The aim of this part is to find the biaxial strain in the (001) plane at which the strain normal to the plane of Co2SiO4 (spinel) reaches −3.66 %, to within 0.40 %, using SevenNet-l3i5 calculations in SevenNet. Only the settings -3, -1.5, +1.5 and +3 % were available for the runs.

Starting at −1.5 %, the calculation returns 2.99 %. Physics gives a clear hint here: a crystal that is stretched in a plane usually gets thinner across it. With the value too high, the next setting to try was +1.5 %, and it produced −2.38 %. Since the last change moved the value the right way but not far enough, I went further to +3 %, where the result is −3.75 %. That is within the tolerance, so this run concluded the search.